Which of 14 crystals of space group I4/mmm that contain nitrogen reaches a formation energy of -1.718 eV/atom, within 0.050 eV/atom? To answer this, the formation energy is computed with PBEsol in VASP for one candidate at a time. Each candidate's mean nearest-neighbour distance has been calculated before, and the table below summarizes these results.

<table>
<tr><th>candidate</th><th>mean nearest-neighbour distance (Å)</th></tr>
<tr><td>Nb4VN5</td><td>2.125</td></tr>
<tr><td>HfTi6N7</td><td>2.090</td></tr>
<tr><td>Hf2TiVN4</td><td>2.167</td></tr>
<tr><td>Sc2AlInN4</td><td>2.144</td></tr>
<tr><td>Hf2Nb3N5</td><td>2.190</td></tr>
<tr><td>Al2InN3</td><td>2.021</td></tr>
<tr><td>Hf3Ti2N5</td><td>2.171</td></tr>
<tr><td>Hf2Si3N5</td><td>1.896</td></tr>
<tr><td>ZrHf2Ti2N5</td><td>2.171</td></tr>
<tr><td>Hf4TiN5</td><td>2.187</td></tr>
<tr><td>Y2Al3N5</td><td>1.991</td></tr>
<tr><td>ZnHg2N2</td><td>2.086</td></tr>
<tr><td>Zr2TiN2O</td><td>2.174</td></tr>
<tr><td>ZrHf4N5</td><td>2.242</td></tr>
</table>

Since, among crystals of space group I4/mmm that contain nitrogen, the formation energy has mostly been lower where the mean nearest-neighbour distance is larger, the workflow takes this into account when choosing the next candidate.

The search starts with Al2InN3, and the calculation gives -0.675 eV/atom.

This is too high, so the next candidate should have a larger mean nearest-neighbour distance. The choice is Sc2AlInN4, whose mean nearest-neighbour distance is 2.144 Å, and it gives -1.231 eV/atom.

With the last result too high, Hf4TiN5 is chosen next for its larger mean nearest-neighbour distance of 2.187 Å. Its calculation gives -1.960 eV/atom.

The linear estimate from the last two results is a mean nearest-neighbour distance of about 2.173 Å. Among those left, Zr2TiN2O lies closest (2.174 Å) and gives -2.114 eV/atom.

For Zr2TiN2O the value moved away from the target, which the rule of thumb did not predict. The mean nearest-neighbour distance therefore does not decide the outcome alone, and the search continues. With the last result too low, Hf2TiVN4 is chosen next for its smaller mean nearest-neighbour distance of 2.167 Å. Its calculation gives -1.724 eV/atom.

The result matches the target of -1.718 eV/atom within the tolerance, so the search stops with this crystal.